The aim is to find the pressure at which NiCuRu (Imm2) has a lattice parameter b of 3.615 Å, to within 0.003 Å. Each run uses PET-MAD-S 1.6 in UPET 0.3.1. Runs can be performed at 0, 2.5, 5, 7.5 and 10 GPa and at no other settings.

The search begins at 7.5 GPa, which gives 3.630 Å. So far the result is too high. It is known that pressure usually shortens the lattice parameters. The search therefore moves to 10 GPa, which gives 3.615 Å. The search ends here, after two runs. The result is within the tolerance.